At what biaxial strain in the (0001) plane does LiAlO2 (R-3m) reach a minimum optical phonon frequency of 265.63 cm⁻¹, to within 0.90 cm⁻¹? To find out, we run PBEsol calculations in VASP 6.6.1 at several settings. Only the following settings are available for runs: -1, -0.5, 0, +0.5 and +1 %.

We start at 0 % and get 256.66 cm⁻¹. That is too low, and one run does not tell us which way to go, so we try −1 % next. It gives 265.96 cm⁻¹. Since the value is within the tolerance, the workflow stops at this point.